The question is which of 10 crystals of space group I4_1/amd that contain germanium has a maximum atomic spin moment of 1.2 μB, within 0.1 μB. The maximum atomic spin moment is calculated with PBE in VASP 6.6.1, one candidate at a time. The table below lists the volume per atom of each candidate, as known from earlier calculations.

\begin{tabular}{lr}
\hline
candidate & volume per atom (Å³) \\
\hline
Mn2GeSn3 & 21.07 \\
LiMn2Ge3 & 14.10 \\
LuCo9Ge2 & 12.55 \\
BaFe9Ge2 & 14.35 \\
SrMn9Ge2 & 13.66 \\
MnCuPdGe & 14.40 \\
LaMnGe2 & 21.01 \\
LuFe9Ge2 & 13.25 \\
Cu2GeO4 & 11.81 \\
YFe8CoGe2 & 13.39 \\
\hline
\end{tabular}

Going by earlier results for crystals of space group I4_1/amd that contain germanium, those with a larger volume per atom mostly have a larger maximum atomic spin moment. This guides which one to try. I began with SrMn9Ge2 and got a maximum atomic spin moment of 2.8 μB. To bring the value down, LuCo9Ge2 is next, as its volume per atom is smaller (12.55 Å³). The result is 1.2 μB. Close enough: this is the crystal that was wanted.